The task is to pick, from 15 crystals that contain aluminium, the one whose density is 3.22 g/cm³ within 0.10 g/cm³. We work through the candidates one by one, using PBE+D3(BJ) in CP2K 2026.2.

Each candidate's mean atomic mass is known in advance and appears in the table.

```
candidate	mean atomic mass (u)
Al4Sb3As (Amm2)	68.52
Al4B4P7N (Cm)	23.87
Al3CuAg (P3m1)	50.47
Al4C3 (R-3m)	20.57
Al3Ga2SbAs4 (R3m)	64.18
AlCuPbAs2 (Pmmm)	89.51
AlIn2Te2S2 (P3m1)	82.28
Al2InBP4 (P3m1)	37.94
AlGaCO (Pm)	31.18
AlHO2 (Pnnm)	15.00
Al3SbP2 (Imm2)	44.11
Al2AsP (P-4m2)	39.96
AlIn2P3 (P3m1)	58.26
Ga3AlN4 (Cm)	36.52
AlPS4 (P-42c)	31.03
```

Earlier results tell us something helpful about crystals that contain aluminium: those with a higher mean atomic mass mostly have a higher density. We let this guide the search. Our first calculation is for Al2AsP, with a result of 3.08 g/cm³. The result is below the target. Following the rule of thumb, we move to a higher mean atomic mass and choose Al3SbP2 (44.11 u), which gives 3.20 g/cm³. This lies within the tolerance, so the search ends with this crystal.